### BiSbTeSe2 (single layer): setting the minimum direct gap by strain along a shortest lattice vector under uniaxial stress

Target: a minimum direct gap of 1.646 eV ± 0.007 eV for BiSbTeSe2 (single layer), by adjusting the strain along a shortest lattice vector under uniaxial stress. Calculations: HSE06, VASP. All calculations start from structures relaxed with PBEsol. Settings available for runs: 0, +1, +2 and +4 %. Intermediate values are not covered.

At +2 %, the calculation gives 1.592 eV. The value is too low. With a single point the direction is unclear, so we try +4 %, which gives 1.544 eV. From a linear estimate the target lies at about -0.2 %. Running at the nearest setting, 0 %, yields 1.688 eV. The last two runs, joined by a straight line, point to about +1.2 %. The closest setting we can use is +1 %, giving 1.643 eV. With this result inside the tolerance, the search is complete.

The table below lists all runs described above, in the order in which they were made.

```
strain (%),minimum direct gap (eV)
2,1.592
4,1.544
0,1.688
1,1.643
```